**Transverse strain of HfTi5CN5 (Cm) as a function of strain along [100] under uniaxial stress**

We seek the strain along [100] under uniaxial stress at which HfTi5CN5 (Cm) has a transverse strain of −0.080 %, to within 0.020 %. The transverse strain is calculated with PBE using Quantum ESPRESSO 7.5. Consider only -1, -0.5, +0.5 and +1 %, since runs at any other setting are not possible here.

The run at −0.5 % returns 0.090 %.

With the value too high, the next setting is chosen on the side indicated by the fact that a crystal that is stretched in one direction usually shrinks across it. This is +1 %, and the result is −0.180 %.

From the last two runs, a linear estimate gives +0.44 %. The run at the nearest setting, +0.5 %, yields −0.092 %.

The result is within the tolerance of the target value, so no further run is needed. The search took three runs.